Determination of the biaxial strain in the (001) plane at which Hf4Co4Si7 (I4/mmm) attains a given mean nearest-neighbour distance

The mean nearest-neighbour distance of Hf4Co4Si7 (I4/mmm) is to be brought to 2.4069 Å, with a tolerance of 0.0020 Å, by varying the biaxial strain in the (001) plane. All values are obtained from PET-MAD-S 1.6 calculations in UPET. The settings at which a calculation may be performed are restricted to -3, -2, -1 and 0 %.

At 0 %, the calculation yields 2.4549 Å.

It is known that stretching a crystal usually moves its atoms apart. With the current value too high, the setting is therefore moved to −2 %, and 2.4223 Å is obtained.

A straight-line estimate from the last two runs gives approximately −2.9 %. The nearest possible setting, −3 %, is taken, and a value of 2.4066 Å results.

The result agrees with the target within the tolerance, so the search is stopped after three runs.